Exercise: the band gap of W2TeSe3 (P3m1) as a function of the biaxial strain in the (0001) plane

Suppose we need W2TeSe3 (P3m1) with a band gap of 1.03 eV, within 0.03 eV. Which biaxial strain in the (0001) plane achieves this? Calculations with evGW0@r2SCAN in VASP will tell. These values were computed on structures relaxed beforehand with r2SCAN+rVV10. Calculations are available only at the following settings: -3, -1.5, 0, +1.5 and +3 %.

A first calculation at 0 % returns 1.29 eV.

Because the result is too high and one run gives no direction, we add a run at -3 %, which yields 1.40 eV.

Wrong direction, then. A run at +1.5 %, on the opposite side, gives 1.05 eV.

With this result inside the tolerance, the search ends after three runs.